## The minimum direct gap of crystals that contain silicon and the selection of a candidate

This section seeks, among 11 crystals that contain silicon, one whose minimum direct gap is 1.030 eV within 0.090 eV. Each candidate is calculated in turn with PBEsol in ABINIT. Values of the formation energy, known from earlier calculations, are collected below for all candidates.

| candidate | structure | formation energy (eV/atom) |
|---|---|---|
| SiGeO4 | I-4 | -2.245 |
| HfSi2SnO8 | Immm | -2.562 |
| ZrSiC2 | Cm | -0.004 |
| SiSn3O8 | R-3 | -1.814 |
| MgSiN2 | P3m1 | -0.958 |
| LiSiBSe4 | I-4 | -0.498 |
| Si5Sn3 | P-43m | 0.137 |
| HfSi2GeO8 | Imm2 | -2.597 |
| ZrSi2GeO8 | Imm2 | -2.552 |
| Si2SnCO8 | Immm | -1.514 |
| Cd2MoSiO7 | Cm | -1.921 |

Among crystals that contain silicon, a higher formation energy has mostly gone with a smaller minimum direct gap in earlier results, and the choice of candidates follows this.

The first candidate is SiGeO4, with a minimum direct gap of 4.823 eV. To bring the value down, the next candidate is ZrSiC2, whose formation energy is higher at -0.004 eV/atom. The result is 0.418 eV. Drawing a straight line through the last two results places the target near a formation energy of -0.315 eV/atom. The closest remaining candidate is LiSiBSe4, with -0.498 eV/atom, which yields 2.556 eV. After three runs, the search ends without a match. Going by the results so far and the rule that guided the search, the wanted crystal should have a formation energy between -0.498 eV/atom and -0.004 eV/atom, yet none of the untried candidates falls in that range. The closest result was that of ZrSiC2, with 0.418 eV.